The aim was to find the biaxial strain in its plane at which the minimum direct gap of W3Se2S4 (single layer) reached 2.43 eV, within 0.03 eV. This was answered with HSE06 calculations in VASP 6.6.1. The crystal structures had been relaxed with PBEsol beforehand. Runs were possible only at the following settings: 0, +1.5, +3 and +4.5 %.

The run at +3 % came first and gave 1.97 eV.

The value was too low. With only one run, the direction was unknown, so a second run followed at +4.5 %, giving 1.79 eV.

From the last two runs, a linear estimate pointed to about -0.8 %. At 0 %, the nearest setting available, the result was 2.42 eV.

The value lay within the tolerance, which ended the search.